# Strain along [010] under uniaxial stress as a control on the density of MnFe4Ni3Pt2 (Pm)

The aim here is to find the strain along [010] under uniaxial stress at which MnFe4Ni3Pt2 (Pm) attains a density of 11.143 g/cm³, to within 0.005 g/cm³. The density is computed with PBE in VASP 6.6.1. No settings other than -1, -0.5, 0, +0.5 and +1 % were considered in the runs.

We begin at 0 %, where the calculation yields 11.090 g/cm³.
The current value is too low, and the physics offers a clear guide here: stretching a crystal usually lowers its density. Following this, the search turns to −0.5 %, where the value is 11.116 g/cm³.
The last two runs, joined by a straight line, point to roughly −1.02 %. At −1 %, the closest setting available, the value is 11.144 g/cm³.
With the result now inside the tolerance, the search ends. It required three runs in all.